### A search among crystals that contain strontium for a given elastic constant C44: progress report

This search covers 12 crystals that contain strontium. The aim is an elastic constant C44 of 88 GPa, with a tolerance of 3 GPa, and the elastic constant C44 is computed with PET-OMat-S in UPET for one candidate at a time.

For each candidate, the mean nearest-neighbour distance is known from previous calculations, as listed below.

| candidate | structure | mean nearest-neighbour distance (Å) |
|---|---|---|
| Sr2NiWS6 | Fm-3m | 2.536 |
| SrZnPdGe2 | I-4m2 | 2.733 |
| Sr2ZrVO6 | P4/mmm | 2.152 |
| SrAsH | R3m | 1.969 |
| Sr4Sn3 | I-43d | 3.405 |
| Sr2ZrTaO6 | P4/mmm | 2.212 |
| SrHfZn6Ge3 | P-6 | 2.659 |
| Sr2TaGaO6 | Fm-3m | 2.159 |
| SrLi2Ga | R-3m | 2.845 |
| SrAlPt | P-6m2 | 2.797 |
| Sr2ZrNbO6 | P4/mmm | 2.226 |
| Sr2VMnO6 | P4/mmm | 2.069 |

Within crystals that contain strontium, earlier results link a larger mean nearest-neighbour distance to a lower elastic constant C44 in most cases. This relation shapes the choice of candidates.

We started with SrZnPdGe2, which gives 34 GPa. The result is below the target, which points to a crystal with a smaller mean nearest-neighbour distance. Next is Sr2VMnO6 (2.069 Å), giving 90 GPa. This is within the tolerance, so this crystal is the one sought.